The task is to find a crystal with a density of states near the Fermi level of 0.12 states/eV per atom, within 0.01 states/eV per atom, among 10 crystals of space group Pmm2. Each candidate is calculated separately with LDA in CP2K 2026.2. Before these calculations, the structures were relaxed with PBE+D3(BJ).

We know the mean atomic mass of all candidates beforehand. It is given in the table.

```
candidate	mean atomic mass (u)
B4SbN3	25.88
AlAgSeO	57.46
InAgSeO	79.42
Ni2PBr2Cl	57.27
In2HSe2I	85.92
InB3N4	25.41
B3SbN4	26.28
B4AsN3	20.02
GaAgSeO	68.14
ScAgSeO	61.95
```

Earlier results for crystals of space group Pmm2 show that those with a higher mean atomic mass mostly have a higher density of states near the Fermi level. This trend guides the choice of the next candidate.

For B4SbN3, the first candidate, the calculation yields 0.29 states/eV per atom. The value lies above the target. A lower mean atomic mass is called for, and B4AsN3, at 20.02 u, gives 0.05 states/eV per atom. A straight line through the last two results puts the target at a mean atomic mass of about 21.73 u. Among the remaining candidates, InB3N4 comes nearest with 25.41 u, and it gives 0.12 states/eV per atom. This lies within the tolerance. This crystal is the one that was sought.